Screening crystals that contain ruthenium for a given density of states near the Fermi level

Using the unnamed code with PBE, we calculate the density of states near the Fermi level of 9 crystals that contain ruthenium one at a time, until one reaches 0.51 states/eV per atom within 0.03 states/eV per atom. Each candidate comes with a known mean atomic mass, listed here.

```
candidate,mean atomic mass (u)
Zr2Ni2PtRuSi4 (C222),71
CoPdPtRu (Pmmm),115
Co3Ru3WMo (Pm),95
TaNbCoRu5 (Immm),105
Na2CoRuO4 (C2/m),34
TiNbRu2 (P4/mmm),86
TiRu2BiO6 (R3),55
CoNiRuSi6 (P3m1),43
Ni3RuSi4 (Pm),49
```

The choice is guided by what earlier results show for crystals that contain ruthenium. Within this group, a higher mean atomic mass mostly comes with a higher density of states near the Fermi level.

The first candidate is CoPdPtRu, and its density of states near the Fermi level comes out as 1.45 states/eV per atom. This is too high, so we turn to a crystal with a lower mean atomic mass: CoNiRuSi6, whose mean atomic mass is 43 u. It gives 0.37 states/eV per atom. We are below the target, and a crystal with a higher mean atomic mass comes next: TiRu2BiO6, at 55 u. Its result is 0.52 states/eV per atom. Since this falls within the tolerance, this crystal is the answer, found after three runs.